Reaching a set band gap in GaAlN2 (P4/mmm) by adjusting the pressure

This section searches for the pressure at which GaAlN2 (P4/mmm) has a band gap of 1.284 eV, within 0.020 eV. The runs use PBEsol in VASP 6.6.1. At present, the runs are limited to 0, 5, 10 and 20 GPa.

The search opens with a run at 5 GPa, which gives 1.174 eV. The value is below the target. With only one run, the direction is not yet known, so 10 GPa is tried next and gives 1.292 eV. Since this lies within the tolerance of the target, no further runs are needed.